Among 10 crystals of space group C222, one with a density of states near the Fermi level of 0.42 states/eV per atom, to within 0.01 states/eV per atom, is sought. Each candidate is calculated in turn with r2SCAN in VASP 6.6.1. All calculations use crystal structures relaxed previously with PBEsol. The mean atomic mass is already known for each candidate:

\begin{tabular}{lr}
\hline
candidate & mean atomic mass (u) \\
\hline
In8AuPd & 122.2 \\
Ta2WSi6 & 79.4 \\
Ta3Si2Ge4 & 98.8 \\
CdNiGe8 & 75.2 \\
Ga4CdNiBi4 & 128.6 \\
CdNiBi8 & 184.3 \\
AuSn8Sb & 126.8 \\
CdNiPb8 & 182.9 \\
AgAuSn8 & 125.5 \\
AuPdSn8 & 125.3 \\
\hline
\end{tabular}

Earlier results for crystals of space group C222 show that those with a higher mean atomic mass mostly have a higher density of states near the Fermi level. This trend guided the choice of candidates.

The first candidate is Ga4CdNiBi4, with a density of states near the Fermi level of 0.48 states/eV per atom. Since the value is above the target, Ta3Si2Ge4 is chosen for its lower mean atomic mass of 98.8 u. Its result is 0.35 states/eV per atom. A straight line through the last two results puts the target at a mean atomic mass of about 114.8 u. In8AuPd comes nearest among those left, at 122.2 u, and gives 0.42 states/eV per atom. After three runs, In8AuPd gives 0.42 states/eV per atom, which meets the target of 0.42 states/eV per atom.